## Finding the biaxial strain in the (0001) plane that gives WMo3Se2S6 (P3m1) a target density

Calculations with PBE+D3(BJ) in GPAW are used to find the biaxial strain in the (0001) plane at which WMo3Se2S6 (P3m1) has a density of 6.175 g/cm³, within 0.020 g/cm³. The set of permitted settings is limited to 0, +1, +2 and +3 %.

The first run, at 0 %, gives 6.371 g/cm³.

+2 % is chosen next because the value is too high and stretching a crystal usually lowers its density. The calculation returns 6.166 g/cm³.

With this result inside the tolerance, the workflow finishes after two runs.